# Finding a target effective electron mass among crystals of four elements

Among 13 crystals of four elements, we looked for one with an effective electron mass of 0.64 mₑ, within 0.02 mₑ. The effective electron mass was calculated with PBE in FLEUR, candidate by candidate. Before these calculations, the structures were relaxed with r2SCAN. Each candidate had a minimum direct gap from previous calculations. These values are listed below.

```json
[
  {"candidate": "Ba2TiSnO6", "structure": "Fm-3m", "minimum direct gap (eV)": 3.0},
  {"candidate": "Mg2ZrHfO6", "structure": "Fm-3m", "minimum direct gap (eV)": 0.8},
  {"candidate": "NaLaHf2O6", "structure": "Fm-3m", "minimum direct gap (eV)": 2.7},
  {"candidate": "InB2PN2", "structure": "P3m1", "minimum direct gap (eV)": 0.4},
  {"candidate": "CaMoPb2O6", "structure": "Fm-3m", "minimum direct gap (eV)": 1.8},
  {"candidate": "Ba2TiPbO6", "structure": "Fm-3m", "minimum direct gap (eV)": 1.6},
  {"candidate": "SrTi2PbO6", "structure": "Fm-3m", "minimum direct gap (eV)": 2.0},
  {"candidate": "ZnIn4CdO8", "structure": "F-43m", "minimum direct gap (eV)": 1.2},
  {"candidate": "ScAl2GaN4", "structure": "P4/mmm", "minimum direct gap (eV)": 0.8},
  {"candidate": "AlB2PN2", "structure": "I-4m2", "minimum direct gap (eV)": 1.3},
  {"candidate": "LuScIn2N4", "structure": "Cm", "minimum direct gap (eV)": 1.3},
  {"candidate": "NaLaZr2O6", "structure": "P4/mmm", "minimum direct gap (eV)": 3.4},
  {"candidate": "AlIn2SbP2", "structure": "I-4m2", "minimum direct gap (eV)": 0.4}
]
```

For crystals of four elements, earlier data linked minimum direct gap and effective electron mass. A larger minimum direct gap mostly came with a larger effective electron mass. That guided which candidate we tried. We started with Ba2TiSnO6. It gave 0.47 mₑ. Below the target. A crystal with a larger minimum direct gap was needed. We took NaLaZr2O6 (3.4 eV), which gave 0.63 mₑ. That result lay within the tolerance. This was the crystal looked for, found after two runs.